The aim is to identify, among 15 crystals of four elements, a crystal with a maximum zone-centre phonon frequency without LO shift within 40.0 cm⁻¹ of 601.0 cm⁻¹. The maximum zone-centre phonon frequency without LO shift is obtained with PET-OMat-S in UPET 0.3.1 for a single candidate at a time. For each of the candidates, the volume per atom is already known from previous calculations and is shown below.

| candidate | structure | volume per atom (Å³) |
|---|---|---|
| HfFe2PbO6 | R3 | 12.466 |
| ZrV2MoSi4 | Pmm2 | 15.010 |
| Hf3Al2W3C4 | P3m1 | 13.570 |
| Ga3SbAsP | Imm2 | 24.765 |
| Al2In4As3P3 | Pmm2 | 25.843 |
| ZnCu3Se3S | Pm | 20.525 |
| CuAgAuSn | P3m1 | 20.253 |
| MnFe2CoNi8 | P4/mmm | 11.096 |
| Hg3PbTe2Se2 | R3m | 28.234 |
| SrCaAl7Ge | P4mm | 21.624 |
| SrMgTeSe | R3m | 28.871 |
| Ti3Ir3Si2Ge | P-62m | 15.007 |
| Hf2MoSiN4 | P4mm | 10.948 |
| MgAlB2C2 | Pmm2 | 10.699 |
| CrNiC2O6 | R-3 | 9.861 |

Within crystals of four elements, earlier calculations show that a lower maximum zone-centre phonon frequency without LO shift mostly accompanies a larger volume per atom. Candidates are chosen with this in mind.

Hg3PbTe2Se2 is calculated first and gives 122.1 cm⁻¹. This is too low, so a crystal with a smaller volume per atom is taken next: CuAgAuSn, whose volume per atom is 20.253 Å³. It gives 205.9 cm⁻¹. The value lies below the target. The search therefore turns to Hf3Al2W3C4, whose volume per atom of 13.570 Å³ is smaller, and obtains 613.1 cm⁻¹. This crystal is the one sought, and the search concludes after three runs.